At what strain along [0001] under uniaxial stress does the density of VW7N8 (P3m1) come to 15.35 g/cm³, within 0.01 g/cm³? This is settled by calculations with PBEsol in VASP. No settings other than -0.75, 0, +0.75 and +1.5 % were accessible to the calculations.

A first calculation at 0 % gives 15.31 g/cm³. It is known that stretching a crystal usually lowers its density. As the current value is too low, the next run uses −0.75 % and gives 15.35 g/cm³. With this value inside the tolerance, no further runs are needed.